### Selection among crystals with the rock-salt structure by volume per atom

Among 12 crystals with the rock-salt structure we look for a crystal whose volume per atom is 36.6 Å³ to within 0.8 Å³. Each candidate is calculated separately with RPBE, using GPAW 26.7.0. The mean atomic mass of each candidate is already known and listed below.

```
candidate  mean atomic mass (u)
SnSe                      98.84
AlCl                      31.22
NiO                       37.35
ScS                       38.51
PbTe                     167.40
HfC                       95.25
CaO                       28.04
MgO                       20.15
SrO                       51.81
HgS                      116.33
NbW                      138.37
CdO                       64.20
```

Among crystals with the rock-salt structure, earlier results show a common trend: the higher the mean atomic mass, the larger the volume per atom, in most cases. This trend directs the search.

The calculation for SrO, the first candidate, gives a volume per atom of 18.2 Å³.

Since the value falls short of the target, we turn to a crystal with a higher mean atomic mass, PbTe (167.40 u). Its result is 36.6 Å³.

Its result lies within the tolerance, so this is the crystal that was looked for.